Selecting from crystals that contain bromine by mean nearest-neighbour distance

The aim is to find, among 13 crystals that contain bromine, a crystal whose mean nearest-neighbour distance is 2.5628 Å to within 0.0200 Å. The mean nearest-neighbour distance was computed with rev-vdW-DF2 in VASP 6.6.1, one candidate at a time. We list below the mean atomic mass of all candidates, which is known beforehand.

\begin{tabular}{lrr}
\hline
candidate & structure & mean atomic mass (u) \\
\hline
Pd2PBr & P-6m2 & 80.9 \\
Ni2BrCl3 & C2/m & 50.6 \\
AuBBrN & P3m1 & 75.4 \\
LiBr & I4/mmm & 43.4 \\
Sn2AsBr & Pmn2\_1 & 98.1 \\
NiBrCl & R3m & 58.0 \\
ZrBr4 & P2/c & 82.2 \\
Ag2IBr & P6\_3mc & 105.6 \\
SiSeBr2 & C2/m & 66.7 \\
TiIrBr6 & C2/c & 89.9 \\
MnSnBr2O2 & Pmm2 & 60.9 \\
PbIBr & P3m1 & 138.0 \\
ZnCdPBr & R3m & 72.2 \\
\hline
\end{tabular}

Earlier results for crystals that contain bromine show that those with a higher mean atomic mass mostly have a larger mean nearest-neighbour distance. We use this to guide the choice of candidates.

For the first candidate, AuBBrN, the calculation yields a mean nearest-neighbour distance of 1.8144 Å.

This is too low, so the next candidate should have a higher mean atomic mass. We chose PbIBr, with a mean atomic mass of 138.0 u, which gives 3.1265 Å.

From the last two results, a straight line suggests a mean atomic mass of about 111.1 u. The nearest candidate still available is Ag2IBr, with 105.6 u, and its result is 2.7917 Å.

A linear estimate from the last two results places the target near a mean atomic mass of 83.4 u. The closest remaining candidate is ZrBr4, at 82.2 u, which gives 2.5572 Å.

That matches the target of 2.5628 Å, so this is the crystal sought, found after four runs.